Finding the pressure at which Ce3ZrO8 (C2/m) reaches a target minimum optical phonon frequency

The aim is the pressure at which Ce3ZrO8 (C2/m) has a minimum optical phonon frequency of 84.86 cm⁻¹, to within 4.00 cm⁻¹. Calculations use SevenNet-l3i5 in SevenNet. The available settings are 0, 5, 10 and 20 GPa. No other setting can be run.

The first run, at 10 GPa, gives 94.48 cm⁻¹. That lies above the target. To find the direction, a second run is made at 0 GPa, and it gives 37.85 cm⁻¹. The target lies between the results at 0 GPa and 10 GPa, so 5 GPa comes next. It gives 75.11 cm⁻¹. Between the adjacent settings 5 GPa and 10 GPa the result crosses 84.86 cm⁻¹, but neither lands within the tolerance, so no available setting fits. The nearest result is 94.48 cm⁻¹, from 10 GPa. A straight line through both results meets the target at roughly 7.5 GPa.